# Locating the pressure at which HfSnO4 (P-4m2) attains a given change in volume per atom

To establish the pressure that gives HfSnO4 (P-4m2) a change in volume per atom of -2.65 % (tolerance 0.30 %), a series of PBEsol calculations was performed with SIESTA 5.4.2. Runs are available at 5, 10, 15 and 20 GPa and at no other settings.

The first run was performed at 20 GPa and gave -8.51 %. The result at the limiting setting was too low, which left a single direction open for the search. The value obtained with 15 GPa was -6.77 %. A straight line through the last two points reaches the target at about 3.2 GPa. The nearest available setting is 5 GPa, which gave -2.57 %. With this value inside the tolerance, the search was concluded.